We want the minimum direct gap of Sn2OF2 (P4_2/nmc) to come to 3.96 eV, within 0.01 eV, and ask which strain along [100] under uniaxial stress achieves this. The answer comes from PBE0@PBE calculations in GPAW. Before these calculations, the structures were relaxed with a different method, r2SCAN. We can carry out runs at 0, +1, +2 and +3 % and at no other settings.

We begin at +2 % and obtain 3.93 eV. This is too low, and a single run does not tell us which way to go. A second run at 0 % gives 3.87 eV.

A linear estimate from the last two runs puts the target near +3.0 %. The nearest setting we can use is +3 %, and it gives 3.96 eV. This is within the tolerance, and the search ends here after three runs.

All of these runs are gathered in the table that follows, listed in the order in which they were done.

| strain (%) | minimum direct gap (eV) |
|---|---|
| 2 | 3.93 |
| 0 | 3.87 |
| 3 | 3.96 |